# Locating the biaxial strain in the (010) plane at which W2MoSi6 (C2/m) attains a given volume per atom

This section reports on a search for the biaxial strain in the (010) plane at which W2MoSi6 (C2/m) attains a volume per atom of 13.40 Å³, with a tolerance of 0.02 Å³. All runs use r2SCAN in the unnamed code. Only the settings -1, -0.5, 0, +0.5 and +1 % are open to calculation in the present work.

The initial run was made at -0.5 % and produced 13.30 Å³.

It is established that stretching a crystal usually gives it more volume. Given that the value so far is too low, the next setting to examine is 0 %, and its result is 13.40 Å³. This value agrees with the target of 13.40 Å³ within the tolerance, and the search ends here.